# Which of the films that contain antimony has the wanted surface energy

The task was to find a crystal with a surface energy of 0.348 J/m², within 0.030 J/m², among 10 films that contain antimony. Calculations used WC in SIESTA 5.4.2, one crystal after another. Each candidate had a mean nearest-neighbour distance from previous calculations. These values are listed below.

```
candidate        crystal structure    film  mean nearest-neighbour distance (Å)
CdSb(001)                     Pbca  12.8 Å                                 2.79
LiPd2Sb(110)               Heusler   4.5 Å                                 2.65
In2SbAs(11-20)                 R3m   4.4 Å                                 2.67
SrCuSb(11-20)             P6_3/mmc   8.9 Å                                 2.75
AlInSbN(11-20)                P3m1   7.8 Å                                 2.12
LuScBiSb(11-20)                R3m   6.4 Å                                 2.91
NaZnSb(100)                 P4/nmm   4.4 Å                                 2.77
MgGeSb2(11-20)                P3m1   4.4 Å                                 2.63
Sn2Sb2Se5(010)                  Cm   5.9 Å                                 2.67
La2Sb(100)                  I4/mmm   9.1 Å                                 3.25
```

The choice followed earlier results for films that contain antimony. In these, the surface energy was mostly higher where the mean nearest-neighbour distance was larger. A first calculation on LuScBiSb(11-20) gave a surface energy of 1.238 J/m². The result was above the target. We chose MgGeSb2(11-20), whose mean nearest-neighbour distance was smaller at 2.63 Å. It gave 0.336 J/m². The crystal matched the target. We stopped here.